This search looks for the thickness of a hydrogen-capped film with (111) faces at which the minimum direct gap of C (diamond) comes to 2.90 eV, within 0.01 eV. Each run uses PBEsol in FLEUR MaX-R8.1. Only the values 6.2, 8.2, 10.3 and 12.3 Å can be sampled in the calculations.

We start at 8.2 Å. The result is 2.96 eV. The result is above the target. A single run cannot show the direction, so the next run is at 10.3 Å. It gives 2.93 eV. The value moved toward the target but did not reach it. The next run goes further, to 12.3 Å. It gives 2.90 eV. This meets the target of 2.90 eV within the tolerance. The search ends.